Using LAMMPS 22 Jul 2025 at the EAM level, I search 12 crystals that contain cobalt for a Young's modulus of 196 GPa, with a tolerance of 2 GPa, calculating one candidate at a time.

From earlier calculations, I have the following values of mean nearest-neighbour distance for the candidates.

| candidate | structure | mean nearest-neighbour distance (Å) |
|---|---|---|
| CoCuAu2Pd2 | Pm | 2.6604 |
| Fe2CoPt | I4/mmm | 2.5619 |
| CoNi2Pt | C2/m | 2.5045 |
| CoNiCu3Pt | P3m1 | 2.5228 |
| CoNi2Cu2Pt | P3m1 | 2.5127 |
| Fe3CoNi5Pd3 | Pmm2 | 2.5482 |
| Fe3Co7 | Amm2 | 2.5061 |
| CoNiCuPt | Pmmm | 2.5394 |
| CoCu2Ag | C2/m | 2.5907 |
| Fe3Co | Pmma | 2.4627 |
| Fe5Co2Ni3 | P2/m | 2.5105 |
| Fe3Co2Ni7 | Pmm2 | 2.5019 |

In earlier results for crystals that contain cobalt, candidates with a larger mean nearest-neighbour distance mostly showed a lower Young's modulus. I choose the next candidate accordingly. A first calculation for CoCuAu2Pd2 yields 121 GPa. Since the value is too low, the next candidate should have a smaller mean nearest-neighbour distance. I take CoNiCuPt (2.5394 Å), which yields 159 GPa. The result falls short of the target. I therefore choose Fe3Co, whose mean nearest-neighbour distance is smaller at 2.4627 Å, and obtain 196 GPa. This crystal is the one sought, as its value is close enough to 196 GPa to meet the tolerance.